We ask at which pressure the lattice parameter a of W2MoS9 (Cmmm) reaches 8.88 Å within 0.01 Å, and answer this with GFN1-xTB calculations in tblite. We compute this quantity only at 0, 1.5, 3 and 4.5 GPa.

The search begins at 1.5 GPa, which yields 8.99 Å. So far the value is too high. The known trend that pressure usually shortens the lattice parameters points toward 3 GPa, and the run there produces 8.94 Å.

The straight line through the two most recent points crosses the target at roughly 4.8 GPa. Running at 4.5 GPa, as close as the settings allow, gives 8.88 Å. With this value inside the tolerance around the target of 8.88 Å, the search concludes.